**A search of crystals that contain silicon for a prescribed maximum zone-centre phonon frequency without LO shift**

Among 15 crystals that contain silicon, one is sought whose maximum zone-centre phonon frequency without LO shift equals 488 cm⁻¹ to within 20 cm⁻¹. Candidates are calculated in turn with PET-OMat-S, using UPET.

Listed below is the mean nearest-neighbour distance of each candidate, as found in earlier calculations.

| candidate | mean nearest-neighbour distance (Å) |
|---|---|
| PrNi2Si3 (P6/mmm) | 2.526 |
| TiVSi (R3m) | 2.439 |
| Hf2TaSiC2 (P3m1) | 2.330 |
| Si3Sn3N8 (Pm) | 1.827 |
| YbNi2SiGe (I4mm) | 2.449 |
| CrCo3Si4 (R3) | 2.300 |
| TiCoNi3Si10 (R3m) | 2.338 |
| CoNiIrSi6 (Imm2) | 2.344 |
| Ni2Ir2SiGe (P4mm) | 2.357 |
| Si8Ge5C3 (Pm) | 2.129 |
| Ti2TaVSi4 (Pmmm) | 2.553 |
| HfTi2Si3 (Cmmm) | 2.622 |
| TiVSi4 (F222) | 2.503 |
| Si3Ge4Pb (P3m1) | 2.470 |
| NiPtSi3 (P3m1) | 2.347 |

Earlier results for crystals that contain silicon show that those with a larger mean nearest-neighbour distance mostly have a lower maximum zone-centre phonon frequency without LO shift. This guides the choice of candidates.

The first calculation concerns HfTi2Si3, and the result is 362 cm⁻¹.

Since the value is too low, TiVSi4 is calculated next, its mean nearest-neighbour distance (2.503 Å) being smaller. The result is 455 cm⁻¹.

A straight line through the preceding two results points to a mean nearest-neighbour distance of about 2.461 Å. The candidate nearest this value is Si3Ge4Pb (2.470 Å), for which 447 cm⁻¹ is obtained.

For Si3Ge4Pb, the value departs from the target rather than approaching it, which shows that the mean nearest-neighbour distance is not all that matters. The search goes on. A smaller mean nearest-neighbour distance is called for, as the last value was too low. For TiVSi, with a mean nearest-neighbour distance of 2.439 Å, the calculation gives 478 cm⁻¹.

This crystal is the one sought, and the search concludes after four runs.